### Searching crystals of space group P6_3mc for a given band gap

Among 10 crystals of space group P6_3mc, the search looks for one with a band gap of 1.6 eV (within 0.1 eV). Each candidate is calculated separately with PBEsol in FLEUR MaX-R8.1. All crystal structures in this set come from an earlier relaxation with PBE. Below, the candidates are listed with their mean atomic mass, which did not need to be calculated for the search.

| candidate | mean atomic mass (u) |
|---|---|
| SiPbC2 | 64.8 |
| HfC | 95.3 |
| TaCuS2 | 77.2 |
| HfSiC2 | 57.6 |
| Ga2InSb3 | 103.3 |
| NbTlC2 | 80.3 |
| ZnS | 48.7 |
| SiSnC2 | 42.7 |
| GaInBiI | 130.1 |
| TaSiC2 | 58.3 |

Within crystals of space group P6_3mc, previous results show an opposite trend between the two properties: as the mean atomic mass increases, the band gap mostly decreases. The next candidate is chosen with this in mind.

The search begins with NbTlC2, which gives 0.2 eV.

The last result is too low, so a crystal with a lower mean atomic mass is next: SiSnC2, whose mean atomic mass is 42.7 u. It gives 1.5 eV.

This is the crystal that was looked for, found after two runs.